**Candidates for a given formation energy among crystals that contain magnesium**

Among 15 crystals that contain magnesium, a crystal with a formation energy of -0.72 eV/atom, within 0.09 eV/atom, is sought. Candidates are calculated one after the other with PBEsol in GPAW 26.7.0.

For each candidate, the volume per atom has been determined in earlier calculations. These values are collected in the table below.

```
candidate     structure  volume per atom (Å³)
BaMgAgN           F-43m                  20.7
MgZn2O3           P-3m1                   9.6
MgGeAs2           I-42d                  24.7
Mg3CdTe3Se         Pmm2                  31.7
MgMn3Cd2Te6      P4/mmm                  24.7
MgSiBi2            P3m1                  33.2
Mg3Sn2As2O2      I4/mmm                  17.6
Mg2CdWSe6          Imm2                  29.8
MgSiO3             C2/c                  10.9
MgZn3S4              Pm                  20.0
MgTiBi2O6           R-3                  12.3
MgPd          CsCl type                  15.5
MgAlAu2        P6_3/mmc                  17.8
MgHg2S3            P3m1                  24.5
MgTi3        Cu3Au type                  17.3
```

The selection is guided by a trend seen in earlier results for crystals that contain magnesium: where the volume per atom is larger, the formation energy is mostly higher as well. A first calculation was made for MgSiBi2, giving 0.26 eV/atom. That is too high, so the next candidate should have a smaller volume per atom: MgMn3Cd2Te6, with a volume per atom of 24.7 Å³. It gives -0.14 eV/atom. A straight line through the last two results puts the target at a volume per atom of about 12.4 Å³. Of the remaining candidates, MgTiBi2O6 comes nearest (12.3 Å³), and it gave -2.11 eV/atom. The linear estimate based on the last two results is a volume per atom of about 21.0 Å³. Since BaMgAgN, with 20.7 Å³, comes nearest among the remaining candidates, it was chosen, and 0.41 eV/atom was found. According to a straight line through the last two results, a volume per atom of about 16.9 Å³ is needed. The nearest remaining candidate, MgTi3 (17.3 Å³), gave 0.16 eV/atom. Since the result was too high, MgPd was chosen next for its smaller volume per atom of 15.5 Å³. A value of -0.70 eV/atom was obtained. With this result, the crystal sought is identified, and the search is stopped.